There are 12 crystals of three elements to choose from. We want a density of 2.7 g/cm³, with a tolerance of 0.2 g/cm³. UPET computes one candidate at a time with PET-MAD-S 1.6. Below, each candidate appears with its known mean atomic mass.

| candidate | structure | mean atomic mass (u) |
|---|---|---|
| Mg2PCl | P-6m2 | 28.76 |
| Si4GeC3 | Pm | 27.63 |
| NaLaSi4 | Pmmm | 45.71 |
| Mg3P2O8 | P2_1/c | 20.22 |
| AgSbSe2 | R-3m | 96.89 |
| CsW2C6 | Fd-3m | 63.63 |
| Ge3SnPb4 | R3m | 145.67 |
| Sn5PbTe6 | C2/m | 130.53 |
| Ga4Te3S | Cmmm | 86.72 |
| Sn2SeS | R-3m | 87.11 |
| AlInO3 | R32 | 37.96 |
| MgSc2S4 | spinel | 34.64 |

The choice rests on earlier results for crystals of three elements. There, a higher mean atomic mass mostly comes with a higher density. First candidate: AgSbSe2, with a density of 6.7 g/cm³. The result lies above the target. So we move to a lower mean atomic mass. Mg3P2O8, with 20.22 u, gives 2.8 g/cm³. This crystal meets the target of 2.7 g/cm³. The search stops here.